Target: a strain normal to the plane of 1.665 % (tolerance 0.200 %) for EuAl3Ga (I-4m2), adjusted through the biaxial strain in the (001) plane. Method: PBEsol, VASP 6.6.1. Calculations are available only at -2, -1, +1 and +2 %.

A first run was made at −1 %. It gives 0.850 %.

Because a crystal that is stretched in a plane usually gets thinner across it and the present value is too low, setting −2 % was taken next. It gave 1.679 %. This meets the target within the tolerance, so the search terminates.